Determination of the biaxial strain in the (0001) plane at which TaNbN2 (P-6m2) attains a specified in-plane stress

Which biaxial strain in the (0001) plane gives TaNbN2 (P-6m2) an in-plane stress of -15.4 GPa, to a tolerance of 1.0 GPa? Runs with PBE in Quantum ESPRESSO settle the question. The available runs are limited to the settings -2, -1, +1 and +2 %.

A first run at -1 % gives -7.7 GPa.

It is known that more stretching needs more tensile stress. With the current value too high, the appropriate next setting is therefore -2 %, giving -16.1 GPa. This falls within the tolerance of the target, so the search ends.